Among 10 crystals that contain gallium, a crystal with a mean nearest-neighbour distance of 2.21 Å, within 0.03 Å, was sought. Candidates were calculated one after another with PBEsol in the unnamed code. For all candidates, the mean atomic mass had already been established. It is listed below.

\begin{tabular}{lrr}
\hline
candidate & structure & mean atomic mass (u) \\
\hline
ZnGa2S4 & I-42m & 47.6 \\
Ga2In3As5 & R3m & 85.9 \\
Al3GaIn2P6 & P-4m2 & 47.2 \\
La2GaIn & P4/mmm & 115.6 \\
Ga2SbAs & P3m1 & 84.0 \\
Ga2FeSe4 & P-42m & 73.0 \\
V2AlGaSe8 & C2 & 69.2 \\
ScAlGa2O6 & P1 & 30.7 \\
YSc2Ga2N5 & I-4m2 & 38.8 \\
GaAg3 & P-3m1 & 98.3 \\
\hline
\end{tabular}

Among crystals that contain gallium, earlier results had shown that a higher mean atomic mass was mostly accompanied by a larger mean nearest-neighbour distance. I used this to choose the next candidate.

The first candidate was Al3GaIn2P6, whose mean nearest-neighbour distance came out as 2.40 Å. Since the result was too high, the next candidate was chosen with a lower mean atomic mass. This was ScAlGa2O6 (30.7 u), which gave 1.86 Å. A straight line through the last two results gave about 41.4 u for the mean atomic mass at the target. The candidate left closest to this was YSc2Ga2N5, at 38.8 u, and it gave 2.05 Å. The closest value obtained was 2.05 Å, for YSc2Ga2N5. The results up to that point, read together with the rule used to choose candidates, indicated that the wanted crystal would have a mean atomic mass between 38.8 u and 47.2 u. Because no remaining candidate had a mean atomic mass within that range, the search was concluded after three runs without a match.